Problem: among 11 crystals that contain gallium, find one with a formation energy within 0.0200 eV/atom of -0.5684 eV/atom. Method: PBE, in Quantum ESPRESSO 7.5, calculating one candidate after another. For each candidate, the mean atomic mass is known in advance. It is listed here.

```
candidate            mean atomic mass (u)
Ga4InN5 (R3m)                       46.37
GaCuTe2 (R-3m)                      97.12
Al2GaInAs2N2 (Cmm2)                 52.05
ScAl2Ga2N5 (P1)                     30.84
Ga5As4P (R3m)                       67.93
AlGa4P5 (Cm)                        46.07
Al3GaP4 (P6_3mc)                    34.32
GaIn2Sb3 (I-4m2)                   110.77
AlGaInN3 (Cc)                       42.26
Ga2InN3 (Cm)                        49.38
GaIn2Tl2Sb5 (Imm2)                 131.69
```

We can be guided by a trend seen before in crystals that contain gallium: those with a higher mean atomic mass mostly have a higher formation energy. The first candidate is AlGa4P5, and its formation energy comes out as -0.4700 eV/atom. Too high. We therefore choose ScAl2Ga2N5, whose mean atomic mass is lower (30.84 u), and find -0.7958 eV/atom. From a straight line through the last two results we estimate a mean atomic mass of 41.47 u. The nearest candidate left is AlGaInN3, with 42.26 u, giving -0.5764 eV/atom. We have found the crystal we were looking for, which ends the search.